Picking one of the crystals that contain lanthanum by its elastic constant C11

Out of 10 crystals that contain lanthanum, we wanted the one whose elastic constant C11 is 124 GPa, give or take 8 GPa. Each candidate was calculated in turn with MACE-MPA-0, using MACE. The table below lists the mean nearest-neighbour distance for each candidate, as known from earlier calculations.

```
candidate           mean nearest-neighbour distance (Å)
LaTaSi2O8 (I-4m2)                                 1.757
La3Al (Cu3Au type)                                3.523
La2AgIrSb2 (R3m)                                  2.799
LaNbAlPbO6 (F-43m)                                2.103
LaSmCuO4 (I4mm)                                   2.188
KLaTa2O6 (P4/mmm)                                 2.184
La2CdMoO6 (R-3)                                   2.143
La2CoNiS6 (R-3)                                   2.438
La2GaInNi8 (P-6m2)                                2.537
KLaSn2O6 (P4/mmm)                                 2.208
```

The choice is guided by earlier results for crystals that contain lanthanum: in those, a larger mean nearest-neighbour distance mostly came with a lower elastic constant C11.

1. Starting with KLaTa2O6, the calculated elastic constant C11 is 346 GPa.
2. The result is above the target. I therefore moved to a crystal with a larger mean nearest-neighbour distance, namely La3Al (3.523 Å), which gives 62 GPa.
3. Since the value falls short, the next candidate is La2AgIrSb2, whose mean nearest-neighbour distance of 2.799 Å is smaller. The result is 119 GPa.

This is close enough to the target of 124 GPa, so the search ends here, after three runs.